### Finding the biaxial strain in the (001) plane that gives FeNiRu2 (C2/m) the density of states near the Fermi level we want

This example shows how to search for the biaxial strain in the (001) plane that brings the density of states near the Fermi level of FeNiRu2 (C2/m) to 1.225 states/eV per atom, within 0.005 states/eV per atom. Each run is a PBEsol calculation in VASP 6.6.1. You cannot pick any setting you like, though. A run can be carried out at -2.4, -1.2, 0, +1.2 and +2.4 % only.

Starting at 0 %, we obtain 1.177 states/eV per atom.

Since the result is too low and one point tells us nothing about the direction, we add a run at +1.2 %. This gives 1.205 states/eV per atom.

If we draw a straight line through the last two results, it meets the target at roughly +2.1 %. We therefore run at +2.4 %, the closest available setting, and get 1.225 states/eV per atom.

That falls within the tolerance, and the search is complete.